Selecting among crystals that contain bismuth by Young's modulus

The aim here is to find which of 14 crystals that contain bismuth has a Young's modulus of 109 GPa within 3 GPa, calculating the Young's modulus with SevenNet-l3i5 in SevenNet for one candidate at a time.

Known from earlier work, the volume per atom of each candidate appears in the table below.

```
candidate    structure  volume per atom (Å³)
BiAsO4            Cmmm                  13.2
V4Fe4BiAs3       P-43m                  15.1
In2Ni3Bi2         C2/m                  19.7
Sc2RuBiO6           R3                  12.8
Bi4PIO4           C2/m                  20.5
AlCo2Ag2Bi        P3m1                  17.9
Li5Bi              R32                  20.3
TaBiN2Cl2         Cmmm                  18.8
Fe2BiSbO6           R3                  12.3
Ba6GaBiO2       P4/mmm                  34.0
ZnAlCu12Bi2      P-6m2                  14.4
TiAlBi2O6           R3                  11.9
CaMg2Bi2         P-3m1                  30.8
Cr3NiBi4         P-3m1                  23.0
```

Among crystals that contain bismuth, a larger volume per atom has mostly gone along with a lower Young's modulus in earlier results, which served as a guide in this search.

V4Fe4BiAs3 is taken first, and its Young's modulus comes to 103 GPa. Being too low, the result leads to ZnAlCu12Bi2, a candidate with a smaller volume per atom of 14.4 Å³. Its calculation gives 53 GPa. The result for ZnAlCu12Bi2 moved away from the target, against the rule of thumb, so the volume per atom is evidently not all that counts. The search goes on. To raise the value, the search moves to a smaller volume per atom and takes TiAlBi2O6 (11.9 Å³), which gives 110 GPa. That matches 109 GPa within the tolerance, so this crystal is the one being looked for.